This search covers 12 crystals that contain niobium. The target is a density of 11.95 g/cm³, within 0.30 g/cm³. We run PBEsol in Quantum ESPRESSO 7.5 for one candidate at a time. Each candidate has a known mean atomic mass. You find it in the following table.

| candidate | structure | mean atomic mass (u) |
|---|---|---|
| Ti2NbVO8 | Pmmm | 30.63 |
| HfNbN2 | P4/mmm | 74.85 |
| TiNbV2O8 | Pmmm | 30.89 |
| HfTiNbN3 | I4mm | 60.21 |
| TiNb2VSe8 | C2/m | 76.37 |
| Ta5NbN6 | R3 | 90.14 |
| HfTa2NbC4 | R3m | 85.17 |
| Li2TaNbO6 | R-3 | 38.37 |
| Ta3Nb5 | Pmmm | 125.92 |
| Nb7W | I4/mmm | 104.27 |
| TaNbO5 | P2_1/m | 50.55 |
| Ti2NbCN2 | P3m1 | 38.11 |

This rule holds for crystals that contain niobium in earlier results: if the mean atomic mass is higher, the density is mostly higher too. It guides the search. First we calculate Ti2NbCN2. Its density is 6.39 g/cm³. This is too low. So we pick a crystal with a higher mean atomic mass: Nb7W, with 104.27 u. It gives 10.04 g/cm³. The result is too low, so we go to a higher mean atomic mass. The next candidate is Ta3Nb5 (mean atomic mass 125.92 u). We get 11.92 g/cm³. This is the crystal we were looking for.